Screening crystals of three elements for their Young's modulus

Among 12 crystals of three elements, which one has a Young's modulus of 99.25 GPa to within 2.00 GPa? We calculate the Young's modulus with LDA in CP2K, taking one candidate at a time. Earlier calculations provide the mean nearest-neighbour distance of every candidate. These values are collected in the following table.

```
candidate  structure  mean nearest-neighbour distance (Å)
Y2Ge2Te5       P-3m1                                 2.94
Al2TlP3        I-4m2                                 2.39
Cd2AsP3           C2                                 2.34
Ge2SnTe3        P3m1                                 2.88
Sb2Te2Se         R3m                                 2.95
Bi2Te2Se         R3m                                 3.01
Cd5Se2S3       I-4m2                                 2.55
Ca4TeSe3       Pm-3m                                 2.97
CsHgSb      P6_3/mmc                                 3.17
MgGeO3           R-3                                 1.88
In2PN          P-4m2                                 2.28
In2AsP          P3m1                                 2.56
```

We know from earlier results that, within crystals of three elements, a larger mean nearest-neighbour distance usually comes with a lower Young's modulus, and we let this guide the choice. The search opens with Cd5Se2S3, which gives 47.87 GPa. We are below the target, so a crystal with a smaller mean nearest-neighbour distance comes next. For In2PN, with 2.28 Å, the value is 99.51 GPa. The result agrees with the target within the tolerance, so the search ends with this crystal.